**Search over biaxial strain in the (0001) plane for the minimum direct gap of ScInN2 (R-3m)**

Goal: find the biaxial strain in the (0001) plane at which the minimum direct gap of ScInN2 (R-3m) reaches 1.98 eV, within 0.02 eV. Calculations with LDA in Quantum ESPRESSO 7.5. The crystal structures used here had been relaxed with PBE. Runs are possible only at -2, -1, 0, +1 and +2 %.

Starting at 0 %: 2.29 eV. Above target. One run does not show which way to go, so -1 % is tried next: 2.35 eV. Wrong direction. Switching to +2 % gives 1.97 eV. Close enough to the target of 1.98 eV. Search finished. An interpolation puts exactly 1.98 eV at roughly +1.94 %.